Using PBEsol in Quantum ESPRESSO 7.5, we searched for the share of Se replaced by Te that brings the volume per atom of Zr2SeN2 (P6_3/mmc) to 15.502 Å³, with a tolerance of 0.070 Å³. The set of settings we were able to run comprises 0, 25, 50, 75 and 100 % and nothing else.

Our starting point was 25 %, where the calculation gave 15.291 Å³. Since the value was below the target and one run alone gave no indication of direction, we tried 75 % next and obtained 15.979 Å³. From a linear estimate based on the last two runs we expected the target at about 40 %, so we ran at 50 %, the closest setting available, and obtained 15.645 Å³. With the neighbouring settings 25 % and 50 % bracketing the target of 15.502 Å³ but neither result within the tolerance, the search concluded without success. Of the two, 50 % came nearest, at 15.645 Å³. Linear interpolation between them gives an estimate of about 40 %.